Using PBE in VASP 6.6.1, we look for the pressure that brings the birefringence of Sc2InN3 (P-3m1) to -0.0500, within 0.0007. Only the settings 0, 1.5, 3 and 4.5 GPa are available for runs.

The search begins with a run at 0 GPa, giving -0.0487. The first run used the setting at one end of the range, and its value came out too high. That leaves only the settings on one side, so 3 GPa is tried next. It gives -0.0538.

Since the results at 0 GPa and 3 GPa bracket the target, we try 1.5 GPa, which lies between them, and get -0.0520. The search ends without a match. 0 GPa and 1.5 GPa are adjacent settings whose results bracket -0.0500, yet both fall outside the tolerance. 0 GPa comes closest, giving -0.0487. Interpolating linearly between them puts the target at roughly 0.6 GPa.